Among 8 crystals that contain selenium, the aim is to find one with a quasiparticle mass enhancement of 1.110, within 0.020, by calculating the quasiparticle mass enhancement with PBEsol+DMFT in w2dynamics 1.1.5 on the bands of Quantum ESPRESSO 7.5 for one candidate after another. The crystal structures had been relaxed with rev-vdW-DF2 before these calculations. The DMFT results are for the paramagnetic state at 600 K. The maximum lasting d-shell moment of each candidate is known from earlier calculations and is listed below.

```
candidate         max. lasting moment of a d shell (μB)
VSe2 (R3m)                                        0.583
NbSe2 (R3m)                                       0.282
CrNi2Se4 (P-42m)                                  0.257
NbSeS (R-3m)                                      0.163
HfVSe4 (P-3m1)                                    0.983
CrCu2Se4 (P-42m)                                  0.165
VSeS (R-3m)                                       0.481
VSe2 (CdI2 type)                                  0.541
```

The choice is guided by earlier results for crystals that contain selenium: in these, a larger maximum lasting d-shell moment mostly comes with a larger quasiparticle mass enhancement.

The search starts with CrNi2Se4, which gives 1.448.

Too high a result calls for a smaller maximum lasting d-shell moment, and NbSeS, with 0.163 μB, gives 1.112.

The crystal thus meets the target within the tolerance, and the search ended.